The target is an in-plane stress of -5.283 GPa for LiRh3 (Imm2), within 0.500 GPa. To find the biaxial strain in the (100) plane that gives it, runs with PET-MAD-S 1.6 in UPET were made. Calculations can only be run at -1.6, -0.8, +0.8 and +1.6 %.

The first run, at -0.8 %, gives -2.627 GPa. Because more stretching needs more tensile stress, a value that is too high calls for a move toward -1.6 %. The run there gives -5.353 GPa. With this, the search is complete after two runs. An interpolation between the runs places exactly -5.283 GPa at about -1.579 %.